Which of 10 crystals that contain sulfur has a volume per atom of 20.0 Å³, within 0.2 Å³? Candidates are calculated one by one with HSE06 in the unnamed code.

Candidates with their known mean atomic mass:

```
candidate,structure,mean atomic mass (u)
YS,rock salt,60
Ca2Ti2S5O,Fmm2,35
ZnS,P6_3mc,49
MgS,rock salt,28
MgS,zinc blende,28
Cu2S,Pn-3m,53
Ca2Ti2S3O3,Fmm2,32
BaTi2PbS6,P4/mmm,63
Lu2SeS,P4/mmm,115
Pb2SeS,P4/mmm,131
```

For crystals that contain sulfur, a higher mean atomic mass has mostly come with a larger volume per atom in earlier results, and the choice uses this.

Starting with BaTi2PbS6 gives 21.7 Å³. Above target, so ZnS is chosen for its lower mean atomic mass of 49 u. It yields 20.0 Å³. This is the crystal that was looked for.